For Ga4Sb3P (Amm2), which share of Ga replaced by In gives a lattice parameter a of 4.4290 Å, within 0.0100 Å? Each run is a vdW-DF-cx calculation in SIESTA 5.4.2. Only the following settings are available: 0, 25, 50, 75 and 100 %.

First run: 50 %, giving 4.4015 Å.

Too low. A single run cannot tell which way to go. The next run is at 100 %: 4.5390 Å.

The target falls between the runs at 50 % and 100 %. Next: 75 %, with 4.4630 Å.

Neighbouring settings 50 % and 75 % bracket the target 4.4290 Å. Both results miss the tolerance. So no available setting works. The nearest result belongs to 50 %: 4.4015 Å. Interpolating linearly gives about 61 %.